Search among indium-doped crystals for a given substitution energy

Which of 15 indium-doped crystals has a substitution energy of 1.71 eV, within 0.20 eV? Candidates are calculated one at a time with PBE in VASP. From earlier calculations, the candidates have the following values of distance to the site's neighbours:

| candidate | crystal structure | defect | mean distance to neighbours (Å) |
|---|---|---|---|
| Nb3W | Fm-3m | In-doped, cell of 32 atoms | 2.902 |
| Si4Ge3C | P-43m | In-doped, cell of 32 atoms | 2.300 |
| Si2GeO6 | C2 | In-doped, cell of 36 atoms | 2.029 |
| Si7Ge | Cm | In-doped, cell of 32 atoms | 2.544 |
| LiMg2Pt | R-3m | In-doped, +2% biaxial strain in the (111) plane, cell of 32 atoms | 2.900 |
| Si5GeN8 | Pm | In-doped, cell of 28 atoms | 2.036 |
| Si7Ge3 | C2 | In-doped, cell of 30 atoms | 2.562 |
| MgZnO2 | R-3m | In-doped, +1% biaxial strain in the (0001) plane, cell of 28 atoms | 2.229 |
| Mg3ZnO4 | C2/m | In-doped, cell of 32 atoms | 2.256 |
| VO2 | P4_2/mnm | In-doped, cell of 24 atoms | 2.150 |
| BaZnSbF | P4/nmm | In-doped, cell of 32 atoms | 2.887 |
| ZnCd2S3 | P3m1 | In-doped, cell of 36 atoms | 2.677 |
| KHgSb | P-6m2 | In-doped, cell of 24 atoms | 2.845 |
| PtSnSe4 | Imma | In-doped, cell of 24 atoms | 2.791 |
| ZrMnO3 | R3c | In-doped, cell of 40 atoms | 2.407 |

Within indium-doped crystals, candidates with a larger distance to the site's neighbours have mostly shown a lower substitution energy in earlier results, which directs the selection.

First, In-doped Si7Ge is calculated. Its substitution energy is 1.24 eV. To raise the result, In-doped ZrMnO3 is tried, with a smaller distance to the site's neighbours of 2.407 Å. It gives 1.77 eV. This crystal is the match, found after two runs.